# Selecting from crystals of three elements by band gap

Which of 13 crystals of three elements has a band gap of 4.1 eV? A deviation of up to 0.2 eV is accepted. The band gap is computed with PW91 in SIESTA, for one crystal after another. The structures used here come from a prior relaxation with PBE+D3(BJ). The search uses the known mean atomic mass of each candidate, given below.

```
candidate,structure,mean atomic mass (u)
Sn2TeSe3,P3m1,100.32
InH3O3,P2_1/c,23.69
PtSn2S6,P-3m1,69.43
VGaTe4,P2/m,105.18
GaH3O3,P2_1/c,17.25
MoSeS,P3m1,68.99
ScH3O3,P2_1/c,13.71
AlH3O3,P2_1/c,11.14
PtSn2Se6,P-3m1,100.70
W2TeSe3,P3m1,122.03
PtSn2Te6,P-3m1,133.12
Nb2TeSe3,P3m1,91.72
MoSeS,P-3m1,68.99
```

Among crystals of three elements, a higher mean atomic mass mostly goes with a smaller band gap. The search uses this to choose the next candidate. Candidate one is AlH3O3. It yields 5.6 eV. Since the value is too high, the next crystal needs a higher mean atomic mass. GaH3O3 has a mean atomic mass of 17.25 u. Its calculated value is 4.0 eV. This crystal meets the tolerance. The search among candidates is complete.